Using UPET with PET-OMAD-S, we calculate the bulk modulus of 17 crystals of space group Cmcm one by one until one comes to 30.2 GPa, within 6.0 GPa. The table lists the volume per atom for each candidate, taken from earlier calculations.

| candidate | volume per atom (Å³) |
|---|---|
| RbAg2I3 | 37.3 |
| CaSi | 23.0 |
| ZrSi | 17.3 |
| HfPt | 18.3 |
| Mg2Cd | 20.9 |
| Pt6Si2Ge | 15.6 |
| CaSn | 29.3 |
| LiNbO3 | 13.8 |
| LiTi2N3 | 11.0 |
| Li2RuSb2 | 20.8 |
| SrSi | 26.7 |
| HfNi | 15.8 |
| YScInN3 | 12.7 |
| SrPb | 35.4 |
| Ta3As2P | 16.6 |
| CaGe | 24.0 |
| HfSi | 16.7 |

Earlier results for crystals of space group Cmcm show that those with a larger volume per atom mostly have a lower bulk modulus. This guides the choice of candidates.

Starting with LiTi2N3, we obtain 132.5 GPa. This is too high, so the next candidate has a larger volume per atom: CaSi, with 23.0 Å³. It gives 53.9 GPa. A linear estimate from the last two results gives a volume per atom of about 26.6 Å³. The closest remaining candidate is SrSi, at 26.7 Å³, which yields 42.9 GPa. The straight line through the last two results reaches the target at a volume per atom of about 31.0 Å³. Next is CaSn, whose volume per atom of 29.3 Å³ is nearest, and the result is 38.5 GPa. From the last two results, a linear estimate points to a volume per atom of roughly 34.2 Å³. Among those left, SrPb is closest with 35.4 Å³. It returns 27.1 GPa. The result is close enough to 30.2 GPa, and this crystal completes the search.